# Finding a crystal with a chosen volume per atom among crystals that contain lead

Among 13 crystals that contain lead, we want one whose volume per atom comes to 34.58 Å³, within 0.80 Å³. The calculations use PET-OMat-S in UPET, one candidate at a time.

Here is the mean atomic mass of each candidate, which is already known:

```
candidate,structure,mean atomic mass (u)
Sn3Pb3SeS5,Cm,101.4
SiSnPb,Cm,118.0
Co2Sn3Pb,Fmm2,113.5
MgGePb2N4,I-42m,70.9
Cr3Fe3Pb2,P-6m2,92.2
GeSn4PbTe6,C2/m,126.7
ZrHfSnPb3O9,Pm,76.9
Pb3Se2S,Immm,135.3
HgPbSe2,P-4m2,141.4
Ti2SiPb3O9,P4/mmm,59.3
SiGe10Pb,P1,80.1
In2Pb,antifluorite,145.6
Ge2SnPb,P-4m2,117.8
```

For crystals that contain lead, a higher mean atomic mass mostly goes with a larger volume per atom, as earlier results show. That helps us decide which candidate to try. The first candidate is SiGe10Pb, which gives 22.45 Å³. Too low. So we look for a higher mean atomic mass and choose SiSnPb, at 118.0 u. Its result is 32.52 Å³. The linear estimate from the last two results is a mean atomic mass of about 125.8 u. Among those left, GeSn4PbTe6 is nearest at 126.7 u, and its result is 32.36 Å³. This time the rule of thumb did not work: the result for GeSn4PbTe6 moved away from the target. Other things besides the mean atomic mass matter, and the search goes on. We are below the target, which points to a higher mean atomic mass. The next candidate is Pb3Se2S, with a mean atomic mass of 135.3 u, and it gives 29.04 Å³. Here the rule of thumb fails, since Pb3Se2S gives a value further from the target. The mean atomic mass is not all that matters, so we keep searching. Since the result is too low, the next candidate should have a higher mean atomic mass. We take In2Pb (145.6 u) and get 34.24 Å³. This crystal matches the target of 34.58 Å³, so we are done after five runs.